**Searching crystals of two elements for a wanted Fermi velocity**

Using LDA in SIESTA, we calculate the Fermi velocity of 11 crystals of two elements one by one until we find a Fermi velocity of 5.89 ×10⁵ m/s within 0.20 ×10⁵ m/s. The table below lists the volume per atom for each candidate, taken from earlier calculations.

| candidate | volume per atom (Å³) |
|---|---|
| LiBi (R-3m) | 23.1 |
| RhRu2 (CdI2 type) | 13.2 |
| PtBi (NiAs type) | 22.4 |
| Cd2Pt (antifluorite) | 20.5 |
| TiAu (P4/nmm) | 15.9 |
| ScNi (CsCl type) | 14.4 |
| Al2Ir (antifluorite) | 16.3 |
| AgW (Pmma) | 15.7 |
| TaRh (P4/mmm) | 15.0 |
| ZrAl3 (Cu3Au type) | 16.4 |
| RhRu (P3m1) | 13.3 |

Among crystals of two elements, a larger volume per atom has so far mostly gone with a higher Fermi velocity. This guides the choice of the next candidate.

1. The first candidate is PtBi, and its Fermi velocity comes out as 9.12 ×10⁵ m/s.
2. The value exceeds the target, so ZrAl3, with a smaller volume per atom of 16.4 Å³, comes next and gives 7.21 ×10⁵ m/s.
3. The value exceeds the target. Next is TaRh, with a smaller volume per atom, namely 15.0 Å³. The calculation gives 6.50 ×10⁵ m/s.
4. A linear estimate from the last two points suggests a volume per atom near 13.8 Å³. The closest remaining candidate is RhRu, at 13.3 Å³, which gives 4.83 ×10⁵ m/s.
5. From the last two results, a linear estimate gives a volume per atom of about 14.4 Å³. Among the crystals not yet calculated, ScNi is closest with 14.4 Å³. Its result is 6.02 ×10⁵ m/s.

That makes it the crystal we set out to find.